# Finding a crystal with a set elastic constant C33 among crystals of space group I-4m2 that contain selenium

I searched 8 crystals of space group I-4m2 that contain selenium for one with an elastic constant C33 of 105 GPa, allowing 2 GPa either way. The elastic constant C33 of each candidate came from a separate PET-MAD-S 1.6+D3(BJ) calculation in UPET 0.3.1. The table below lists the formation energy for each candidate, as known from earlier calculations.

| candidate | formation energy (eV/atom) |
|---|---|
| Cd3Hg2SeS4 | -0.61 |
| MgScSe2I | -1.46 |
| Mg3Te2Se | -1.18 |
| ZnCd4Te4Se | -0.58 |
| Hg7Se2S5 | -0.26 |
| Zn3Te2Se | -0.65 |
| Zn7Se2S5 | -0.99 |
| Y2TeSe2 | -1.79 |

Among crystals of space group I-4m2 that contain selenium, a higher formation energy has mostly gone with a lower elastic constant C33 in earlier results. I used that to guide the choice.

The first candidate is Hg7Se2S5, and its elastic constant C33 comes out at 62 GPa. Too low, so the next choice is a crystal whose formation energy is lower. That is Mg3Te2Se, at -1.18 eV/atom, and it comes out at 52 GPa. The result for Mg3Te2Se moved away from the target, against the rule of thumb, so the formation energy is not all that counts. The search goes on. Since the value falls short, the next candidate is Y2TeSe2, whose formation energy of -1.79 eV/atom is lower. The result is 106 GPa. That is close enough to 105 GPa, so the search stops with this crystal.